### Matching a desired transverse speed of sound within a set of crystals that contain fluorine

Our question is which of 13 crystals that contain fluorine has a transverse speed of sound equal to 2.4 km/s, within a tolerance of 0.1 km/s. We answer it by calculating one candidate at a time, with PBEsol in VASP.

For every candidate the mean atomic mass is already known, as listed in the following table.

| candidate | structure | mean atomic mass (u) |
|---|---|---|
| MgZnF4 | I4_1md | 28 |
| RbKMg2F6 | Fm-3m | 29 |
| AgHF2 | R-3m | 37 |
| BiCN2F | Cmcm | 54 |
| MgPdF6 | R-3 | 31 |
| Cs2PdF6 | Fm-3m | 54 |
| Na2MnF6 | Fm-3m | 24 |
| Cd3PbF8 | Pm-3m | 58 |
| Li3HF2 | C2/c | 10 |
| K2CaMgF6 | Fm-3m | 26 |
| BaPb3F8 | Pm-3m | 76 |
| CsYF4 | R-3m | 50 |
| Ba3PbF8 | Pm-3m | 64 |

It helps to know a trend seen in earlier results for crystals that contain fluorine: a higher mean atomic mass usually comes with a lower transverse speed of sound. We rely on this trend when picking candidates.

Our starting candidate is K2CaMgF6, whose transverse speed of sound is found to be 3.4 km/s. This is too high, so we next choose a crystal with a higher mean atomic mass: CsYF4, whose mean atomic mass is 50 u. It gives 2.3 km/s. With this result we have found the crystal we were looking for, and no further candidates need to be examined.